Screening of crystals that contain rhodium for a target maximum atomic spin moment

We searched 15 crystals that contain rhodium for a crystal whose maximum atomic spin moment equals 3.6 μB to within 0.1 μB, calculating one candidate at a time with PBE in FLEUR MaX-R8.1. Structural relaxation had been carried out beforehand with PBEsol, and those structures were used without change. Previously calculated values of the density of states near the Fermi level for the candidates are summarised below.

```
candidate,structure,DOS within 0.2 eV of the Fermi level (states/eV per atom)
Co2RhIr,R-3m,1.4
Co3Rh,P-6m2,1.0
CoAu2Rh,C2/m,1.2
CoPt2Rh,C2/m,1.4
MnRh2Ge,Heusler,0.5
AlFePtRh,Pmmm,0.8
CoRh,R-3m,1.5
Co2RhRu,R-3m,1.4
CuAgRhRu,F-43m,1.4
AlCo2Rh,R-3m,1.3
Mn2CoRh,Heusler,0.7
ErRh3C,Pm-3m,3.9
CoCu2RhIr2,Pmm2,1.2
Co2Rh3Ru,C2/m,1.4
AlFePdRh,Pmmm,0.8
```

Earlier results for crystals that contain rhodium had shown a tendency for those with a higher density of states near the Fermi level to have a smaller maximum atomic spin moment, and the search made use of this. For CoCu2RhIr2, the first crystal calculated, the result was 1.6 μB. The value was below the target. A crystal with a lower density of states near the Fermi level, MnRh2Ge at 0.5 states/eV per atom, was calculated next and yielded 3.6 μB. This crystal met the requirement, and the search ended after two runs.